## Finding the pressure that gives MnNi (CsCl type) a chosen lattice parameter a

The task: find the pressure at which MnNi (CsCl type) has a lattice parameter a of 2.8733 Å, within 0.0040 Å. We calculate with r2SCAN in VASP. Here the calculation accepts only a few settings, namely 0, 4, 8 and 16 GPa.

A first calculation at 0 GPa gives 2.9204 Å. The value so far is too high. Since pressure usually shortens the lattice parameters, we move to 4 GPa, which gives 2.8956 Å. The last two runs, joined by a straight line, put the target at about 7.6 GPa. We take 8 GPa as the nearest setting and find 2.8734 Å. With this value inside the tolerance, the search is complete after three runs.